The question addressed here is at which share of As replaced by Bi the Debye temperature of InAs (zinc blende) comes to 141.7 K within 6.0 K. Calculations with SevenNet-0 in SevenNet provide the answer. Runs can be carried out at 0, 25, 50, 75 and 100 %, and at no other setting.

Starting at 0 %, the calculation returns 188.7 K. The value from the first run, made at the end of the available range, is too high. The search accordingly moves to the settings that remain on one side, beginning with 50 %, which gives 127.2 K. The runs at 0 % and 50 % enclose the target. An intermediate setting, 25 %, gives 157.8 K. No setting in the available range achieves the target of 141.7 K within the tolerance. The results for 25 % and 50 %, which are neighbours, lie on either side of it. The nearer of the two is 50 %, at 127.2 K, and a straight line through both results crosses the target at approximately 38 %.